## The density of SnO2 (rutile) as a function of the biaxial strain in the (110) plane

For SnO2 (rutile), the goal is a density of 6.401 g/cm³ within 0.020 g/cm³, and SevenNet-0 calculations in SevenNet are used to find the biaxial strain in the (110) plane that achieves it. Runs were possible at -2, -1, 0, +1 and +2 % and at no other settings, which limits the question to these points.

The search opens with a run at 0 %, which gives 6.622 g/cm³.

The value so far was too high. Because stretching a crystal usually lowers its density, the next run used +1 %, which gave 6.517 g/cm³.

A straight line through the last two runs reaches the target at about +2.1 %. The nearest available setting is +2 %, which gives 6.414 g/cm³.

This meets the target of 6.401 g/cm³ within the tolerance, and the search stops.